### The biaxial strain in the (10-10) plane at which SiC (wurtzite) attains a given band gap

The biaxial strain in the (10-10) plane is sought at which SiC (wurtzite) has a band gap of 2.175 eV, within 0.020 eV, using calculations with PBE in CP2K. Runs could be performed at 0, +1.5, +3 and +4.5 % and at no other settings.

Starting at 0 %, the result is 2.349 eV. The first run, at the extreme end of the available settings, gives a value above the target, so only the settings on one side remain. The next is +1.5 %, which gives 2.256 eV. By a linear estimate from the last two runs, the target lies at about +2.8 %. The nearest setting, +3 %, yields 2.185 eV. This falls within the tolerance, which concludes the search.